Dependence of the mean nearest-neighbour distance of SrTi2SnSe6 (P4/mmm) on pressure

At which pressure does the mean nearest-neighbour distance of SrTi2SnSe6 (P4/mmm) come to 2.665 Å, within 0.004 Å? The question is addressed by calculations with PBE, carried out in GPAW. Calculations are available only at 0, 1.5, 3, 4.5 and 6 GPa, so the question can be answered only for these settings.

Starting at 0 GPa, the calculation returns 2.705 Å. As the result is too high and pressure usually brings the atoms closer together, the search moves to 3 GPa. That run gives 2.667 Å. This lies within the tolerance, and the search ends.